Search over pressure for a target band gap of LiAgSe3C (Cc)

At which pressure does the band gap of LiAgSe3C (Cc) come to 0.717 eV? The tolerance is 0.005 eV. Runs are done with PBE in VASP. Relaxation of the structures preceded these runs and used PBEsol. Calculations can be done for 0, 1.5, 3 and 6 GPa and for no other settings.

Run 1, at 0 GPa: 0.759 eV. Run one was at an extreme setting. The value was above the target. Only one direction is left to search. 3 GPa was tried next. Result: 0.686 eV.

The last two points on a straight line give about 1.7 GPa for the target. The run goes to 1.5 GPa, the nearest option, and gives 0.718 eV. The value is within the tolerance. The target was 0.717 eV. Runs made: three runs.